The volume per atom of CrSb (NiAs type) depends on the biaxial strain in the (10-10) plane. The setting at which it reaches 21.044 Å³, within 0.040 Å³, is located here by calculations with PET-OMat-S in UPET 0.3.1. The available settings are restricted to 0, +1.2, +2.4 and +3.6 %, and no intermediate values can be computed.

The initial run is made at 0 %. It gives 20.520 Å³. At this stage the result is too low. It is known that stretching a crystal usually gives it more volume, and the search therefore moves to +1.2 %, where the value is 20.762 Å³.

On a linear estimate from the preceding two runs, the target should be met near +2.6 %. The next run is at +2.4 %, the nearest setting available, and gives 21.052 Å³. The deviation from the target is within the tolerance, and the search ends here.

The runs described above are listed below in the order in which they were carried out.

| strain (%) | volume per atom (Å³) |
|---|---|
| 0 | 20.520 |
| 1.2 | 20.762 |
| 2.4 | 21.052 |